Setting the lattice parameter a of K2TaNbO6 (P4/mmm) by pressure

At what pressure does the lattice parameter a of K2TaNbO6 (P4/mmm) reach 3.95 Å, within 0.01 Å? Calculations with rev-vdW-DF2 in CP2K answer this. The available settings are 0, 2, 4 and 8 GPa. No others can be computed.

Start at 2 GPa. This gives 3.99 Å.

The result is too high, and pressure usually shortens the lattice parameters. So 4 GPa is the next setting. It yields 3.98 Å.

Assuming a straight line through the last two runs, the target falls at about 10.0 GPa. The nearest setting, 8 GPa, gives 3.95 Å.

The target is 3.95 Å, and this result lies within the tolerance. We stop here.

Here are all the runs, in the order they were done.

```
pressure (GPa)	a (Å)
2	3.99
4	3.98
8	3.95
```